**Candidate search for a specified bulk modulus among crystals of space group I-4m2**

Calculations with SevenNet-0 in SevenNet 0.13.0 were run on one candidate at a time to find which of 11 crystals of space group I-4m2 had a bulk modulus of 204 GPa, within 7 GPa.

Values of formation energy for each candidate, taken from earlier calculations, were as follows.

```
candidate    formation energy (eV/atom)
HfMoCN                          -0.7835
ZrHfGe2O8                       -2.5735
Ge5SnPb4                         0.2317
ZrNiRuSi2                       -0.8090
AlGa2P3                         -0.5012
Al2CuPSe2                       -0.6376
GaIn4Sb3As2                     -0.1530
NbSi2BiO8                       -2.2908
Lu2VAsS8                        -0.9059
HfNiIrSi2                       -0.8160
HfTiSiGeO8                      -2.6824
```

Candidates were picked using a trend seen in earlier results for crystals of space group I-4m2, where those with a higher formation energy mostly showed a lower bulk modulus. The search began with AlGa2P3, whose bulk modulus came out as 75 GPa. To bring the value up toward the target, NbSi2BiO8 was taken next for its lower formation energy of -2.2908 eV/atom. The result was 183 GPa. A straight line through the last two results put the target at a formation energy of about -2.6388 eV/atom. Of the remaining candidates, HfTiSiGeO8 came nearest, with -2.6824 eV/atom, and it gave 207 GPa. Its result lay close enough to the target of 204 GPa, so this was the crystal that was looked for.